The search is for one of 13 crystals of space group I-4m2 that contain phosphorus with a lattice parameter a of 4.0776 Å, give or take 0.0200 Å. Each candidate is calculated in turn with PBE+D3 in CP2K 2026.2. To guide the search, the mean atomic mass of each candidate is listed below:

| candidate | mean atomic mass (u) |
|---|---|
| In2BP3 | 56 |
| Al2GaP2N | 33 |
| Al3SbP2 | 44 |
| Al3Ga4As6P | 60 |
| GaIn2P3 | 65 |
| Ga3As2P | 65 |
| Al2InP2N | 41 |
| AlIn2P3 | 58 |
| Al2GaAs2P | 51 |
| AlGa2As2P | 58 |
| In2BAsP2 | 63 |
| AlIn2AsP2 | 66 |
| Al2SbP2N | 42 |

Previous results give us a rule of thumb for crystals of space group I-4m2 that contain phosphorus. When their mean atomic mass is higher, their lattice parameter a is mostly larger too, and this guides the choice. Al2GaAs2P goes first, and its lattice parameter a comes out at 3.9914 Å. That is too low, so the next pick has a higher mean atomic mass: AlIn2P3, at 58 u. It gives 4.0809 Å. So this is the crystal we set out to find, and it took two runs to get there.